Search among elemental crystals for a crystal with a set maximum zone-centre phonon frequency without LO shift

Among 16 elemental crystals, a crystal with a maximum zone-centre phonon frequency without LO shift of 462 cm⁻¹, within 10 cm⁻¹, is sought. Candidates are calculated one after the other with LDA in VASP. Earlier calculations provide the mean nearest-neighbour distance of every candidate, as shown below.

\begin{tabular}{lr}
\hline
candidate & mean nearest-neighbour distance (Å) \\
\hline
Ag (hcp) & 2.8342 \\
Pd (P6\_3/mmc) & 2.7094 \\
Se (P3\_221) & 2.4518 \\
Zn (hcp) & 2.5788 \\
Cu (hcp) & 2.4931 \\
P (Cmce) & 2.2221 \\
C (R-3m) & 1.4140 \\
Te (P3\_121) & 2.9135 \\
Ge (I4\_1/amd) & 2.6307 \\
Ir (hcp) & 2.7008 \\
Te (P3\_221) & 2.9099 \\
Ge (diamond) & 2.4495 \\
Y (hcp) & 3.4242 \\
Zr (hcp) & 3.1284 \\
Au (hcp) & 2.8468 \\
Nb (hcp) & 2.8084 \\
\hline
\end{tabular}

In choosing candidates, use is made of earlier results for elemental crystals, in which a lower maximum zone-centre phonon frequency without LO shift was mostly found where the mean nearest-neighbour distance was larger.

A first calculation was made for Y, giving 148 cm⁻¹.

To bring the result up, a candidate with a smaller mean nearest-neighbour distance is needed. The next calculation is for Zr, with a mean nearest-neighbour distance of 3.1284 Å, and gives 169 cm⁻¹.

The value is too low. The search moves to a smaller mean nearest-neighbour distance. For Nb, with 2.8084 Å, the result is 248 cm⁻¹.

Since the result was too low, Zn was chosen next for its smaller mean nearest-neighbour distance of 2.5788 Å. A value of 164 cm⁻¹ was obtained.

Contrary to the rule of thumb, Zn gave a value further from the target, which shows that the mean nearest-neighbour distance does not decide the matter alone. The search was then continued. Since the result was too low, P was chosen next for its smaller mean nearest-neighbour distance of 2.2221 Å. A value of 456 cm⁻¹ was obtained.

With this result, the crystal sought is identified, and the search is stopped.